## Which of the crystals that contain phosphorus comes closest to the wanted band gap

The goal is a band gap of 1.0 eV, within 0.1 eV, among 12 crystals that contain phosphorus. The candidates are calculated one by one with HSE06@PBE in GPAW. Before these calculations, all structures were relaxed with r2SCAN. For guidance, the table below gives the known mean atomic mass of each candidate.

```
candidate       structure  mean atomic mass (u)
CdAsP          I2_12_12_1                    73
Cd2PI                P3m1                    96
Al6GaAs6P              Cm                    51
Al4AsP3                Cm                    34
B12BiSb2As3P6          Pm                    41
Ga3InAsP3              Cm                    61
In4AsP3                Cm                    78
B3AsP2               Imm2                    28
Al2Ga4As3P3          P3m1                    54
BaPCl                  Cc                    68
SnP2H5CI3            Amm2                    48
Ga3InAs2P2             Cm                    67
```

Since earlier results for crystals that contain phosphorus show that those with a higher mean atomic mass mostly have a smaller band gap, we let the mean atomic mass guide which candidate comes next.

Starting with B12BiSb2As3P6, the band gap is 1.2 eV.

That is too high, so a crystal with a higher mean atomic mass is next: Al6GaAs6P, whose mean atomic mass is 51 u. It gives 2.1 eV.

The value for Al6GaAs6P moved against the expected direction, so the mean atomic mass is not all that counts here. We proceed with the remaining candidates. Because the result is too high, we choose Cd2PI next, whose mean atomic mass of 96 u is higher. Its value is 0.8 eV.

Below target. A candidate with a lower mean atomic mass is taken: In4AsP3, mean atomic mass = 78 u, giving 1.0 eV.

That matches the target of 1.0 eV closely enough, and this crystal is the one the search was after.